Using PBEsol in VASP, we calculate the mean nearest-neighbour distance of 13 crystals of three elements one after the other until one reaches 2.0860 Å within 0.0300 Å.

The following table lists the mean atomic mass of each candidate, which is known beforehand.

<table>
<tr><th>candidate</th><th>mean atomic mass (u)</th></tr>
<tr><td>Ti4NiP (P4/mcc)</td><td>46.9</td></tr>
<tr><td>NbGaNi2 (Heusler)</td><td>70.0</td></tr>
<tr><td>MgZn3F8 (Immm)</td><td>31.0</td></tr>
<tr><td>Zn4SeS3 (Pmm2)</td><td>54.6</td></tr>
<tr><td>LuScO3 (P2_1/m)</td><td>53.6</td></tr>
<tr><td>Zn4Sb2S (P4/mmm)</td><td>76.7</td></tr>
<tr><td>ZrV4N5 (R-3m)</td><td>36.5</td></tr>
<tr><td>LaRhSi3 (I4mm)</td><td>65.2</td></tr>
<tr><td>HfGaPd2 (Heusler)</td><td>115.3</td></tr>
<tr><td>Be6Te5S (Cm)</td><td>60.3</td></tr>
<tr><td>SrVAs2 (P2_1/c)</td><td>72.1</td></tr>
<tr><td>NbGa2Ru (I-4m2)</td><td>83.4</td></tr>
<tr><td>Mn2CrSi (Heusler)</td><td>47.5</td></tr>
</table>

For crystals of three elements, previous results indicate that mean atomic mass and mean nearest-neighbour distance mostly rise together, so that a higher mean atomic mass points to a larger mean nearest-neighbour distance. This serves as a guide in the search. We begin with Be6Te5S, which gives 2.2866 Å. Since the result exceeds the target, the next candidate has a lower mean atomic mass. We take Ti4NiP (46.9 u) and find 2.5110 Å. Against the rule of thumb, the result for Ti4NiP moves away from the target. The mean atomic mass is thus only part of the picture, and we go on. We are above the target and move to MgZn3F8, whose mean atomic mass of 31.0 u is lower. This gives 2.0070 Å. Drawing a straight line through the two latest results, we expect the target at a mean atomic mass of roughly 33.5 u. ZrV4N5, with 36.5 u, lies nearest among the rest. It yields 2.0633 Å. The crystal therefore satisfies the condition, and the search stops here.